It was to be found which of 10 zinc-doped crystals reaches a maximum gap near the Fermi level of 1.8 eV, within 0.2 eV. For this, the candidates were calculated one at a time with r2SCAN, using the unnamed code. Earlier calculations have already provided the distance to the site's neighbours of every candidate. These values are listed here:

<table>
<tr><th>candidate</th><th>crystal structure</th><th>defect</th><th>mean distance to neighbours (Å)</th></tr>
<tr><td>GaIn4P5</td><td>R3m</td><td>Zn-doped, cell of 30 atoms</td><td>2.38</td></tr>
<tr><td>Ga5InAs6</td><td>P3m1</td><td>Zn-doped, cell of 48 atoms</td><td>2.45</td></tr>
<tr><td>Al3BN4</td><td>Cmc2_1</td><td>Zn-doped, cell of 48 atoms</td><td>1.97</td></tr>
<tr><td>Al2GaP3</td><td>P3m1</td><td>Zn-doped, cell of 24 atoms</td><td>2.37</td></tr>
<tr><td>InCuTe2</td><td>I-42d</td><td>Zn-doped, cell of 32 atoms</td><td>2.67</td></tr>
<tr><td>MgAl2O4</td><td>spinel</td><td>Zn-doped, cell of 56 atoms</td><td>2.04</td></tr>
<tr><td>Sc2GaInO6</td><td>R3</td><td>Zn-doped, cell of 40 atoms</td><td>2.09</td></tr>
<tr><td>In2Si2O7</td><td>Fd-3m</td><td>Zn-doped, cell of 44 atoms</td><td>1.92</td></tr>
<tr><td>BaMgF4</td><td>Cmc2_1</td><td>Zn-doped, cell of 24 atoms</td><td>2.04</td></tr>
<tr><td>PbTe</td><td>rock salt</td><td>Zn-doped, cell of 32 atoms</td><td>3.19</td></tr>
</table>

For zinc-doped crystals, a larger distance to the site's neighbours has been found in earlier results to go mostly with a smaller maximum gap near the Fermi level. The choice was guided by this.

The first candidate taken was Zn-doped GaIn4P5, and its maximum gap near the Fermi level came out as 0.9 eV. Too low a result was obtained, and the next candidate, Zn-doped Sc2GaInO6, was picked for its smaller distance to the site's neighbours of 2.09 Å. Its result is 3.6 eV. A straight line through the last two results puts the target at a distance to the site's neighbours of about 2.28 Å. Of the candidates left, Zn-doped Al2GaP3 comes nearest (2.37 Å), and it gave 1.7 eV. The target of 1.8 eV is met within the tolerance, so this crystal is the one that was sought.